### A hunt through films with (001) faces that contain antimony for a target surface energy

Among 11 films with (001) faces that contain antimony, we calculate the surface energy of one candidate at a time with PBEsol in the unnamed plane-wave code, looking for one within 0.030 J/m² of 0.486 J/m².

The table below collects the mean nearest-neighbour distance of each candidate, taken from earlier calculations.

| candidate | crystal structure | film | mean nearest-neighbour distance (Å) |
|---|---|---|---|
| AuSnSb(001) | P2_13 | 13.3 Å | 2.69 |
| Li9Bi2Sb(001) | Immm | 21.0 Å | 2.78 |
| InAu3BiSb(001) | P2_1/m | 8.8 Å | 2.71 |
| KNa2SbS4(001) | I-42m | 11.7 Å | 2.58 |
| InSb(001) | Pa-3 | 7.9 Å | 2.79 |
| PtSbAs(001) | P2_13 | 6.2 Å | 2.48 |
| Ni3Sn2Sb2(001) | C2/m | 15.3 Å | 2.56 |
| NiSbSe(001) | P2_13 | 6.0 Å | 2.40 |
| RhSb2(001) | P2_1/c | 12.0 Å | 2.57 |
| ZnSb(001) | Pbca | 8.1 Å | 2.58 |
| InAu3Sb2(001) | I4/mmm | 8.6 Å | 2.74 |

Previous results give us a rule of thumb for films with (001) faces that contain antimony. When their mean nearest-neighbour distance is larger, their surface energy is mostly lower, and this guides the choice.

1. The first candidate is PtSbAs(001), with a surface energy of 0.977 J/m².
2. The value lies above the target. A crystal with a larger mean nearest-neighbour distance should help, so InAu3BiSb(001) (2.71 Å) is next, giving 0.470 J/m².

This is the crystal we were looking for.